### Finding the strain along [111] under uniaxial stress at which TiW (CsCl type) reaches a target volume per atom

The aim of this numerical experiment is to find the strain along [111] under uniaxial stress at which the volume per atom of TiW (CsCl type) reaches 15.622 Å³, within 0.008 Å³, using PBEsol calculations in SIESTA. Runs are available at -2.4, -1.2, 0, +1.2 and +2.4 % and at no other setting.

At 0 %, the starting point of the search, the result is 15.584 Å³.

As the current result is too low and stretching a crystal usually gives it more volume, the search continues on the side this indicates, with +1.2 %. That run gives 15.621 Å³.

That is close enough to the target, so the search stops at this point, having taken two runs.